Which of the sheets that contain selenium has the wanted band gap?

Which of 8 sheets that contain selenium has a band gap of 1.8 eV, within 0.1 eV? The band gap is calculated with r2SCAN+D4 in VASP, one candidate at a time. The table below lists the mean nearest-neighbour distance of every candidate, taken from earlier calculations.

```
candidate             form  mean nearest-neighbour distance (Å)
Bi2Sb2Te3Se3      2 layers                                 2.90
AlSe              2 layers                                 2.45
Sb2Se3        single layer                                 2.83
InSe              2 layers                                 2.65
NaGaSeS       single layer                                 2.60
GaSe              2 layers                                 2.44
InSbSe3           2 layers                                 2.76
GaTlSeS       single layer                                 2.52
```

For sheets that contain selenium, the mean nearest-neighbour distance and the band gap mostly move in opposite directions in earlier results, with a larger mean nearest-neighbour distance going with a smaller band gap. The choice below follows this.

First, Bi2Sb2Te3Se3 is calculated, giving 0.6 eV. The result is too low, so the search moves to a smaller mean nearest-neighbour distance. For NaGaSeS, with 2.60 Å, the value is 0.0 eV. For NaGaSeS, the value moved the wrong way. The mean nearest-neighbour distance alone does not decide the outcome, so we keep going. Since the result is too low, we pick a crystal with a smaller mean nearest-neighbour distance, namely GaSe (2.44 Å), and get 2.0 eV. The last two results, joined by a straight line, point to a mean nearest-neighbour distance of about 2.46 Å. Of those left, AlSe with 2.45 Å is nearest. It yields 1.8 eV. Since the result lies within the tolerance, the search is over and this crystal is the one sought.